At what strain along [0001] under uniaxial stress does Bi2Te3 (R-3m) reach a volume per atom of 35.49 Å³, to within 0.03 Å³? Calculations with r2SCAN+D3(BJ) in the unnamed plane-wave code answer this. The runs are restricted to 0, +0.8, +1.6 and +2.4 %. No other settings can be used.

A first calculation at 0 % yields 34.96 Å³. As stretching a crystal usually gives it more volume, and the result so far is too low, +1.6 % is tried next. It yields 35.30 Å³.

A linear estimate from the last two runs gives about +2.49 %. The nearest setting we can use is +2.4 %, and it yields 35.48 Å³. The result lies within the tolerance, which ends the search after three runs.